Question: at which biaxial strain in the (001) plane does the mean nearest-neighbour distance of La2Lu2N3F3 (Pm) reach 2.281 Å, within 0.002 Å? Calculations with r2SCAN in VASP are used to find out. Calculations are limited to -2, -1, 0, +1 and +2 %.

The first setting tried is 0 %, which gives 2.304 Å.

Stretching a crystal usually moves its atoms apart. With the value too high, that points to -2 % as the next setting. Result: 2.280 Å. Target reached, and the search ends after two runs.